We calculate the density of states near the Fermi level of 10 crystals that contain iron with PBEsol in VASP, one candidate at a time, until one comes within 0.04 states/eV per atom of 0.34 states/eV per atom. Before these calculations, the crystal structures had been relaxed with PBE.

The table below lists the mean atomic mass of each candidate, which is already known.

| candidate | mean atomic mass (u) |
|---|---|
| FeCuSi4 (R-3m) | 39 |
| FeCoB2 (I-4m2) | 34 |
| Ti4CrFe2Co (R3m) | 52 |
| MnFeNi (I4mm) | 56 |
| SrHfFe2O6 (P4/mmm) | 47 |
| Fe4Ni (R-3m) | 56 |
| FeCoB2 (Pmn2_1) | 34 |
| Fe3Co2Ni (P4/mmm) | 57 |
| MnFeCo6 (Fm-3m) | 58 |
| K2FeCuBr6 (P4/mmm) | 68 |

The search draws on a trend seen in earlier results for crystals that contain iron: a higher mean atomic mass mostly comes with a higher density of states near the Fermi level. To begin, we calculate Ti4CrFe2Co and obtain 0.64 states/eV per atom. Too high, so we pick a candidate with a lower mean atomic mass. SrHfFe2O6 has 47 u and gives 0.52 states/eV per atom. From the last two results, a linear estimate gives a mean atomic mass of about 40 u. FeCuSi4, at 39 u, is the closest remaining candidate, and the calculation gives 0.35 states/eV per atom. This crystal meets the target within the tolerance. The search took three runs in total.